This search looks for the biaxial strain in the (10-10) plane giving Ni6Si2B (P-62m) a density of 7.83 g/cm³, with a tolerance of 0.01 g/cm³. Each run is an LDA calculation in SIESTA 5.4.2. We can run at -0.8, 0, +0.8 and +1.6 % and at no other settings.

First run at -0.8 %: 8.00 g/cm³.

Current result too high. Physically, stretching a crystal usually lowers its density. That points towards +0.8 %, which returns 7.89 g/cm³.

The last two runs, joined by a straight line, point to roughly +1.67 %. Running at +1.6 %, the nearest available, gives 7.83 g/cm³.

Inside the tolerance, so no further runs are needed. Three runs in all.